# Finding the strain along [0001] under uniaxial stress that gives Ga5SbAs4 (R3m) the uniaxial stress we want

For Ga5SbAs4 (R3m), we look for the strain along [0001] under uniaxial stress that brings the uniaxial stress to −2.04 GPa, within 0.30 GPa. Each run uses PET-OMat-S in UPET. The settings we can actually compute are -2.4, -1.2, +1.2 and +2.4 %, and that is the full list.

At +2.4 %, our first calculation gives 2.43 GPa. Right now we are too high. Here the physics helps: more stretching needs more tensile stress. That points us to +1.2 %, which gives 1.23 GPa. A straight line through our last two results says about −2.1 %. We pick −2.4 %, the setting nearest to it, and get −2.61 GPa. Now the target sits between the results at −2.4 % and +1.2 %, so we run −1.2 %, which lies between them, and get −1.32 GPa. Here the search runs out of settings. −2.04 GPa sits between what −2.4 % and −1.2 % give, and those two are neighbours, but each falls outside the tolerance. The best we have is −2.4 % at −2.61 GPa. A straight line between their results crosses −2.04 GPa near −1.9 %.